Which of 11 crystals that contain nitrogen has a band gap of 3.895 eV, within 0.200 eV? We calculate the band gap one candidate at a time with LDA in CP2K 2026.2. The structures had been relaxed beforehand with PBEsol. The candidates and their known mean atomic masses are as follows.

| candidate | structure | mean atomic mass (u) |
|---|---|---|
| Al7BN8 | Cm | 19 |
| Al3GaB2N6 | P31m | 21 |
| Mo2N | R-3m | 69 |
| AlBN2 | Pmc2_1 | 16 |
| Sc2AlN3 | C2/m | 26 |
| YSc2InN4 | R3m | 44 |
| ScGaN2 | P-3m1 | 36 |
| Sc4SeN3 | Pm-3m | 38 |
| GaAsN2 | P-4m2 | 43 |
| Sc2GaN3 | Immm | 34 |
| Ga4InBN6 | P3m1 | 41 |

The choice is guided by earlier results for crystals that contain nitrogen: where the mean atomic mass is higher, the band gap is mostly smaller.

First up is Ga4InBN6: 0.875 eV. Below target, so we choose a lower mean atomic mass. Al7BN8 (19 u) gives 4.194 eV. A straight line through the last two results puts the target at a mean atomic mass of about 21 u. Of the candidates left, Al3GaB2N6 comes nearest with 21 u, and it gives 3.914 eV. This crystal is the one sought, so the search ends after three runs.